### Search over biaxial strain in the (001) plane for a target strain normal to the plane of VCrNi8 (P4/m)

Wanted is the biaxial strain in the (001) plane at which the strain normal to the plane of VCrNi8 (P4/m) comes to -3.49 %, give or take 0.30 %. The answer comes from calculations with HSE06 in the unnamed code. Results can be obtained at -2.4, -1.2, +1.2 and +2.4 % only.

The first run, at -2.4 %, gives 3.23 %. So far the value is too high. It is known that a crystal that is stretched in a plane usually gets thinner across it. This points to +1.2 % as the next setting. The result is -1.73 %. The linear estimate from the last two runs is about +2.5 %. The next run uses the nearest available setting, +2.4 %, and gives -3.36 %. This is within the tolerance of the target. The search ends with three runs in total.